**Finding the share of Nb replaced by V that gives TaNbN2 (P31m) a target lattice parameter c**

The search looks for the share of Nb replaced by V that brings the lattice parameter c of TaNbN2 (P31m) to 5.79 Å within 0.01 Å, using PET-OMAD-S calculations in UPET. Calculations can be run at 0, 33.3, 66.7 and 100 % and at no other settings.

Run 1 at 100 %: 5.56 Å. The value from the first run, made at an end of the range, is too low. The settings left all lie on one side. The next run uses 33.3 % and yields 5.76 Å. Since the last step fell short, the next run goes on to 0 % and gives 5.79 Å. The tolerance is met, which completes the search after three runs.